Goal: find which of 13 films that contain oxygen comes to an electron affinity of 3.13 eV, within 0.10 eV. I ran RPBE in SIESTA, one candidate after another. The crystal structures were relaxed with PBE before these calculations. The table below gives the band gap of each candidate, taken from earlier calculations.

| candidate | crystal structure | film | band gap (eV) |
|---|---|---|---|
| MoPbO4(001) | I4_1/a | 6.2 Å | 3.1 |
| MgTi2O5(001) | Cmcm | 5.1 Å | 2.7 |
| ScAlO3(001) | C2/m | 19.2 Å | 3.8 |
| Ge2N2O(010) | Cmc2_1 | 11.7 Å | 1.7 |
| HfO2(001) | P2_1/c | 5.2 Å | 4.4 |
| NbVO5(010) | Cm | 5.6 Å | 2.1 |
| ZrO2(010) | P2_1/c | 10.5 Å | 2.3 |
| SrZrO3(001) | Pnma | 8.7 Å | 3.5 |
| SiGeN2O(010) | Cm | 6.0 Å | 1.8 |
| LiGeBO4(100) | I-4 | 11.4 Å | 3.5 |
| Si2N2O(110) | Cmc2_1 | 14.2 Å | 3.7 |
| Sc2TiSiO7(010) | Cm | 13.2 Å | 3.7 |
| LaGaO3(11-20) | R-3c | 11.2 Å | 2.7 |

The choice follows a trend seen earlier among films that contain oxygen, where a larger band gap mostly goes with a smaller electron affinity.

For Ge2N2O(010), the first one I calculated, the electron affinity is 4.70 eV. Above the target, so I went to a larger band gap. LaGaO3(11-20) (2.7 eV) gives 3.17 eV. That matches the target of 3.13 eV within the tolerance, so this crystal is the one, found after two runs.